Which of 12 crystals of space group Cm has a minimum optical phonon frequency of 98.3 cm⁻¹, to within 3.0 cm⁻¹? The minimum optical phonon frequency is calculated with PET-OMat-S in UPET, one candidate at a time. We begin with the bulk modulus of each candidate, known from previous calculations and set out below.

```
candidate     bulk modulus (GPa)
Al5AsP3N                      86
Al4In2P5N                     77
Ga5In2Sb5As2                  43
Zn2CdHgTe4                    37
Ga5AsP3N                      79
Ti2InCN2                     198
Y3Al5N8                      143
Nb3Co6CuW3                   219
Co4NiRh                      160
Si4Ge3SnC2                    95
AlGa5As3P3                    67
Nb3Te5Se                      61
```

For crystals of space group Cm, earlier results indicate that the minimum optical phonon frequency is mostly higher where the bulk modulus is higher. We let this steer the search.

1. Starting with Ga5In2Sb5As2, the calculation gives 35.6 cm⁻¹.
2. The target has not been reached, and so the next choice is Ti2InCN2, with a higher bulk modulus (198 GPa). This gives 100.4 cm⁻¹.

This is the crystal that meets the target of 98.3 cm⁻¹, and we stop after two runs.